We looked for the pressure at which the mean nearest-neighbour distance of TiAl (P4/mmm) comes to 2.8004 Å, allowing a tolerance of 0.0030 Å. Each run used PBE in CP2K. Bear in mind that we can only look at 0, 3, 6 and 9 GPa, since those are the settings for which runs can be done here.

Starting from 0 GPa, the first result is 2.8228 Å.

The value so far is too high. Since pressure usually brings the atoms closer together, the next setting to try is 3 GPa, which gives 2.7990 Å. The search is finished: the result lies within the tolerance, reached in two runs.